Which of 10 crystals that contain gallium has a band gap of 3.8 eV, within 0.2 eV? Candidates are calculated one at a time with mBJ in VASP 6.6.1. The structures were not relaxed with the method used here but with r2SCAN.

The table gives the known mean atomic mass for every candidate.

| candidate | mean atomic mass (u) |
|---|---|
| MnGaTe2I (P2/m) | 101.35 |
| ScAlGa2N4 (P3m1) | 33.43 |
| Ga5InSb4As2 (Cm) | 91.69 |
| LuGaO3 (Pnma) | 58.54 |
| GaIn2P3 (Imm2) | 65.38 |
| LuGaO3 (C2/m) | 58.54 |
| ScAl4GaIn2O12 (P1) | 32.21 |
| AlGa2SbAs2 (Imm2) | 73.01 |
| GaIn2N3 (Imm2) | 56.90 |
| AlGaIn4N6 (Cm) | 53.34 |

Earlier results are available for crystals that contain gallium. They show that the band gap mostly falls as the mean atomic mass rises, so a higher mean atomic mass points to a smaller band gap. This guides the selection. Candidate 1 is ScAl4GaIn2O12. Its band gap is 4.3 eV. Too high a result calls for a higher mean atomic mass. The candidate ScAlGa2N4, at 33.43 u, gives 3.8 eV. The result agrees with the target of 3.8 eV within the tolerance. This crystal is the one looked for.